We look for a crystal with a mean nearest-neighbour distance of 2.2135 Å, within 0.0200 Å. There are 12 crystals of space group Pmmn to choose from. Each candidate is calculated on its own, with PBEsol in GPAW 26.7.0. Below is the mean atomic mass of each candidate. These values are already known.

| candidate | mean atomic mass (u) |
|---|---|
| ScAlN2 | 25.0 |
| HfTiGe2 | 92.9 |
| ZrNbC2 | 52.0 |
| NiAg2Sn | 98.3 |
| NbNi3 | 67.2 |
| AlCu | 45.3 |
| Cu3Sn | 77.3 |
| ScTaSnAs | 104.9 |
| ZrSnO4 | 45.7 |
| HfNb3C4 | 63.2 |
| ScTaZnAs | 91.6 |
| Ni3Sn | 73.7 |

Which candidate comes next? For crystals of space group Pmmn, earlier results help. A higher mean atomic mass there mostly means a larger mean nearest-neighbour distance. First we calculate ScTaSnAs. Its mean nearest-neighbour distance is 2.6274 Å. Too high. We move to a lower mean atomic mass and choose HfNb3C4, whose mean atomic mass is 63.2 u. The result is 2.2250 Å. This matches the target of 2.2135 Å. The search ends here.